Among 13 crystals of space group P6_3/mmc that contain bismuth, we looked for one with a volume per atom of 34.28 Å³, within 0.80 Å³. The volume per atom was calculated with PET-OMat-S in UPET 0.3.1, candidate by candidate.

We already had the mean atomic mass of all candidates. Here it is.

| candidate | mean atomic mass (u) |
|---|---|
| AlBiO3 | 56.8 |
| AgBiO2 | 87.2 |
| Pt2Bi3 | 203.4 |
| Li3Bi | 57.4 |
| Hf3Bi | 186.1 |
| Ba3BiP | 130.4 |
| In2Bi | 146.2 |
| Ba3BiN | 127.0 |
| RbBiTe2 | 137.4 |
| CaCuBi | 104.2 |
| Zr3Bi | 120.7 |
| ZrBi | 150.1 |
| Ti3Bi | 88.1 |

The choice followed earlier results for crystals of space group P6_3/mmc that contain bismuth. In these, the volume per atom was mostly larger where the mean atomic mass was higher.

The search began with Ba3BiP, which gave 42.83 Å³. Too high. The next candidate needed a lower mean atomic mass. AgBiO2 had 87.2 u and gave 18.89 Å³. We drew a straight line through the last two results. It reached the target at a mean atomic mass of about 115.0 u. The closest remaining candidate was Zr3Bi (120.7 u). It gave 23.12 Å³. That was too low. So a crystal with a higher mean atomic mass came next: Ba3BiN, with 127.0 u. It gave 35.82 Å³. The target window for mean atomic mass was set at 120.7 u to 127.0 u. It followed from the earlier results and the rule that guided the search. No candidate left untried had a mean atomic mass inside it. The nearest value was Ba3BiN's, 35.82 Å³. The search ended there.